The question is which of 15 crystals of space group R-3c has a band gap of 3.7 eV, within 0.2 eV. The band gap is calculated for one candidate at a time with PW91 in SIESTA 5.4.2.

Earlier calculations provide volume per atom for all candidates, as summarised below.

| candidate | volume per atom (Å³) |
|---|---|
| LaLuO3 | 15.1 |
| Sr3LiSbO6 | 14.6 |
| AlGaO3 | 9.5 |
| LaScO3 | 13.5 |
| Sr3LiTaO6 | 14.4 |
| LiTaO3 | 10.9 |
| Ni3B | 10.1 |
| Ti2O3 | 10.5 |
| LaYO3 | 15.7 |
| TaCuO3 | 11.3 |
| Sr3LiNbO6 | 14.3 |
| AlInO3 | 10.3 |
| Ni3C | 9.9 |
| CaCO3 | 12.6 |
| YAlO3 | 10.4 |

For crystals of space group R-3c, earlier results show that a larger volume per atom mostly goes with a larger band gap. This was used to guide the choice. A first calculation for Ti2O3 yields 0.0 eV. This is too low, so a crystal with a larger volume per atom is taken next: LaLuO3, with a volume per atom of 15.1 Å³. It gives 3.8 eV. This is therefore the crystal that was being looked for, with the target of 3.7 eV met within tolerance.